To find which of 10 crystals with the Heusler structure reaches a Fermi velocity of 5.702 ×10⁵ m/s within 0.100 ×10⁵ m/s, the Fermi velocity is calculated for one candidate after another with TPSS in VASP 6.6.1. The crystal structures had been relaxed beforehand with PBE.

Each candidate's mean atomic mass is available in advance, as listed here.

```json
[
  {"candidate": "LiNi2Sn", "mean atomic mass (u)": 60.76},
  {"candidate": "VNi2Sn", "mean atomic mass (u)": 71.76},
  {"candidate": "FeCo2Si", "mean atomic mass (u)": 50.45},
  {"candidate": "MnNi2Sn", "mean atomic mass (u)": 72.76},
  {"candidate": "VCo2Si", "mean atomic mass (u)": 49.22},
  {"candidate": "RbTl2Bi", "mean atomic mass (u)": 175.80},
  {"candidate": "Ni2CuSn", "mean atomic mass (u)": 74.91},
  {"candidate": "CrCo2Si", "mean atomic mass (u)": 49.49},
  {"candidate": "Co2RuSi", "mean atomic mass (u)": 61.76},
  {"candidate": "MnCo2Si", "mean atomic mass (u)": 50.22}
]
```

The choice follows a trend seen in earlier results for crystals with the Heusler structure: where the mean atomic mass is higher, the Fermi velocity is mostly higher.

1. The search starts with VNi2Sn, which gives 1.993 ×10⁵ m/s.
2. Since the value is below the target, a candidate with a higher mean atomic mass follows: RbTl2Bi, at 175.80 u. Result: 5.705 ×10⁵ m/s.

This crystal meets the criterion, so no further candidates are checked.